Setting share of Na replaced by Li to reach a chosen density in NaH (rock salt)

The density of NaH (rock salt) is to be brought to 1.177 g/cm³, within 0.030 g/cm³, by adjusting the share of Na replaced by Li. All runs use r2SCAN in GPAW. Calculations are available only at the following settings: 0, 25, 50, 75 and 100 %.

Starting at 75 %, the value obtained is 1.014 g/cm³. The first value lies below the target. To determine which way to proceed, a second calculation is made at 25 %, giving 1.325 g/cm³. A straight line through the last two runs reaches the target at about 49 %. The nearest available setting, 50 %, gives 1.181 g/cm³. This lies within the tolerance, and the search ends here.